## Screening of crystals that contain silicon for a target shear modulus

Which of 15 crystals that contain silicon has a shear modulus of 40.84 GPa, within 6.00 GPa, is determined by calculating the shear modulus for one candidate at a time with PET-OMat-S in UPET. The table below lists the volume per atom of each candidate, taken from earlier calculations.

| candidate | volume per atom (Å³) |
|---|---|
| SiCN2 (Pmn2_1) | 9.1 |
| Ni3IrSi4 (R3) | 12.0 |
| Si7Ge2Pb (R3m) | 22.8 |
| WSiGe2O8 (C2) | 17.3 |
| ZrNi6Si4 (P-6m2) | 12.3 |
| Si5SnC6 (R3) | 11.4 |
| SiBi7 (Pm-3m) | 33.3 |
| Pd7IrSi6Ge2 (Pm) | 15.4 |
| HfNbSiGe (Pmmm) | 17.5 |
| HfVSi8C10 (Cm) | 11.1 |
| SiO2 (I4_1/amd) | 8.8 |
| TaNb2Si6 (C222) | 14.8 |
| Zr3W2Si3 (P6_3/mcm) | 17.1 |
| Si2GeC (I2_12_12_1) | 15.5 |
| CaSiGe (R3m) | 23.5 |

The choice is guided by earlier results for crystals that contain silicon, in which a larger volume per atom mostly came with a lower shear modulus.

Calculation of the first candidate, Zr3W2Si3, yields 88.24 GPa.

A larger volume per atom is sought because the last value is too high. The candidate Si7Ge2Pb (22.8 Å³) is taken and gives 38.84 GPa.

The crystal sought is thereby found, and no further candidates are examined.